## Setting the strain normal to the plane of Mo2TeSeS2 (P3m1) by biaxial strain in the (0001) plane

This search uses PBE+D3(BJ) in VASP 6.6.1 to find out at which biaxial strain in the (0001) plane the strain normal to the plane of Mo2TeSeS2 (P3m1) comes to −0.85 %, within 0.10 %. Runs can be done only at -2.4, -1.2, +1.2 and +2.4 %, and at no other settings.

We start at −2.4 %, which gives 0.92 %. So far the result is too high, and a crystal that is stretched in a plane usually gets thinner across it. That points to −1.2 %, and the run there gives 0.44 %. By a linear estimate from the last two points, the target sits at about +2.0 %. The run at +2.4 %, the closest available, gives −1.15 %. Using a straight line through the two latest runs, the estimate is about +1.7 %. The nearest setting available is +1.2 %. Result: −0.47 %. This one has no exact answer. +1.2 % and +2.4 % sit next to each other and their results enclose −0.85 %, but both are outside the tolerance. +2.4 % gives the closest value, −1.15 %. Drawing a straight line between the two results, the target would be reached at around +1.9 %.